## Tuning the volume per atom of NbW3S8 (Pmm2) through the biaxial strain in the (010) plane

The biaxial strain in the (010) plane is varied until the volume per atom of NbW3S8 (Pmm2) lies within 0.030 Å³ of 16.802 Å³. The volume per atom is obtained with GFN1-xTB in tblite 0.8.0. Only the settings -1, -0.5, 0, +0.5 and +1 % are available for calculation.

Run 1 is at 0 % and gives 16.887 Å³.

The last result was too high. The relevant physical fact is that stretching a crystal usually gives it more volume. Accordingly, -0.5 % was chosen next. This run gave 16.750 Å³. The search stops at the neighbouring settings -0.5 % and 0 %. The target of 16.802 Å³ lies between the two results. Neither of them is within the tolerance. We report -0.5 % as the closest, with 16.750 Å³. A straight-line estimate between the two gives about -0.31 %.